Among 12 films with (311) faces, we want one whose surface energy is 2.75 J/m², within 0.09 J/m². The surface energy comes from PBEsol calculations in VASP 6.6.1, one crystal at a time.

Here is the mean nearest-neighbour distance for each candidate, taken from earlier calculations.

| candidate | crystal structure | film | mean nearest-neighbour distance (Å) |
|---|---|---|---|
| NiCu2(311) | fluorite | 11.4 Å | 2.31 |
| Ni(311) | fcc | 11.5 Å | 2.40 |
| Sr(311) | bcc | 6.5 Å | 3.98 |
| Na2Te(311) | antifluorite | 8.7 Å | 2.93 |
| La(311) | fcc | 10.8 Å | 3.51 |
| NiSi2(311) | fluorite | 8.1 Å | 2.29 |
| Al(311) | fcc | 10.9 Å | 2.81 |
| Co(311) | fcc | 10.4 Å | 2.39 |
| Cu(311) | fcc | 10.7 Å | 2.47 |
| Al2Pd(311) | antifluorite | 7.1 Å | 2.48 |
| CoSi2(311) | fluorite | 4.8 Å | 2.26 |
| Pd(311) | fcc | 10.5 Å | 2.68 |

Among films with (311) faces, the surface energy is mostly lower where the mean nearest-neighbour distance is larger. This is known from earlier results. We choose candidates with it in mind. The search begins with Sr(311), which gives 0.45 J/m². This is too low. So we pick a crystal with a smaller mean nearest-neighbour distance: Ni(311), with 2.40 Å. It gives 2.72 J/m². This is the crystal we were looking for.